At which share of P replaced by As does the transverse speed of sound of Ca2PI (R-3m) come to 2.317 km/s, within 0.010 km/s? This is determined here by calculations with PBEsol, carried out in VASP. Only the settings 0, 33.3, 66.7 and 100 % were available for the runs.

At 33.3 %, the first calculation gives a value of 2.488 km/s. The result exceeds the target, and one run is not enough to tell which way to go. At 66.7 %, the second run yields 2.400 km/s. A straight line through the last two runs reaches the target at about 98 %. The nearest available setting is 100 %, which gives 2.320 km/s. The value is close enough to the target, and the search ends after three runs.